We look for the pressure at which the density of LuZrAu3Pt (Cm) reaches 16.28 g/cm³, within 0.08 g/cm³, using PET-MAD-S 1.6 in UPET. Only the settings 0, 4, 8 and 16 GPa are available for runs.

The first run, at 4 GPa, gives 15.84 g/cm³.
It is known that pressure raises the density. As the current value is too low, the search moves to 16 GPa and obtains 17.02 g/cm³.
Next, a linear estimate: about 8.5 GPa. The nearest available setting is 8 GPa, and it gives 16.28 g/cm³.
That is close enough to the target of 16.28 g/cm³, and the search stops here.